The density of Li2O (antifluorite) as a function of pressure

My aim in this section is to find the pressure at which Li2O (antifluorite) attains a density of 2.085 g/cm³, to within 0.007 g/cm³. The calculations were done with rigid-ion Morse, using LAMMPS. The available data are limited to the settings 0, 2.5, 5 and 10 GPa.

The first run, at 0 GPa, gives 2.008 g/cm³. It is known that pressure raises the density. With the current value too low, this points me towards 5 GPa, where the result is 2.081 g/cm³. That is close enough to 2.085 g/cm³, and the search is complete.